## The thickness of a film with (111) faces at which LaIn3 (Cu3Au type) reaches a set work function

At which thickness of a film with (111) faces does the work function of LaIn3 (Cu3Au type) come to 3.426 eV, within 0.008 eV? The search answers this with vdW-DF-C09 calculations in SIESTA 5.4.2. The crystal structures had been relaxed with PBE before these calculations. Calculations are available only at 5.5, 8.3, 11.1 and 13.9 Å.

The starting point is 8.3 Å. There the value is 3.364 eV. This is below the target. A second point is needed to see the trend. At 5.5 Å the value is 3.279 eV. The last step went the wrong way. The next run is at 11.1 Å, on the other side. It gives 3.384 eV. Further in the same direction lies 13.9 Å. The run there gives 3.431 eV. This is within the tolerance. The search ends here.